Pressure as a control on the density of Mg2SiO4 (Pnma)

Goal: a density of 3.36 g/cm³ for Mg2SiO4 (Pnma), within 0.01 g/cm³, by choice of pressure. The runs are done with r2SCAN in VASP. The choice of settings is limited to 0, 2.5, 5 and 7.5 GPa.

The first run, at 2.5 GPa, gives 3.31 g/cm³. The value so far is too low. Since pressure raises the density, the next run uses 5 GPa. It gives 3.36 g/cm³. This falls within the tolerance. The search is complete after two runs.